Out of 8 films with (10-10) faces, which one has a work function of 2.6 eV within 0.1 eV? Candidates are calculated one at a time with WC in SIESTA to answer this. Earlier calculations already give the mean nearest-neighbour distance for every candidate, as listed here:

```
candidate       crystal structure                    film  mean nearest-neighbour distance (Å)
AlAg5(10-10)                    –  7 Å, Al at the surface                                2.740
InAg5(10-10)                    –  7 Å, In at the surface                                2.849
NiTe(10-10)             NiAs type                   3.4 Å                                2.598
CuAuSn2(10-10)              P-3m1                  11.0 Å                                2.657
MnBi(10-10)             NiAs type                  14.9 Å                                2.807
ZrN(10-10)              NiAs type                   8.2 Å                                2.230
Ag(10-10)                       –  7 Å, Ag at the surface                                2.844
Ag5Au(10-10)                    –  7 Å, Au at the surface                                2.845
```

Since earlier results for films with (10-10) faces show that a larger mean nearest-neighbour distance mostly comes with a larger work function, that relation is used to decide which candidate to try.

First up is NiTe(10-10), with a result of 4.3 eV. The result is too high, so a crystal whose mean nearest-neighbour distance is smaller comes next. That is ZrN(10-10) (2.230 Å), which gives 2.6 eV. This crystal fits the requirement, so no further candidates need to be checked.